# Steering the maximum zone-centre phonon frequency without LO shift of CrSi2 (P6_422) with the biaxial strain in the (0001) plane

The goal is to find the biaxial strain in the (0001) plane at which the maximum zone-centre phonon frequency without LO shift of CrSi2 (P6_422) comes to 504.93 cm⁻¹, give or take 2.00 cm⁻¹. The tool for this is LDA, run in CP2K 2026.2. Runs were possible at a fixed set of values, namely -2.25, -1.5, -0.75 and 0 %.

The search begins at 0 %, which gives 489.48 cm⁻¹.

The first run sat at one end of the range of settings, and its result came out too low. That leaves settings on one side only. The next run, at -0.75 %, gives 494.73 cm⁻¹.

By a linear estimate, the target lies near -2.21 %. The next run uses the closest setting, -2.25 %. It returns 508.50 cm⁻¹.

Between -2.25 % and -0.75 %, the value crosses the target. The next step is -1.5 %, within that interval. It returns 500.99 cm⁻¹.

The search ends without a match. Settings -2.25 % and -1.5 % are neighbours, and the target of 504.93 cm⁻¹ lies between their results. Neither result is within the tolerance, though. The closer of the two is -2.25 %, at 508.50 cm⁻¹. A straight line between them would reach the target at about -1.89 %.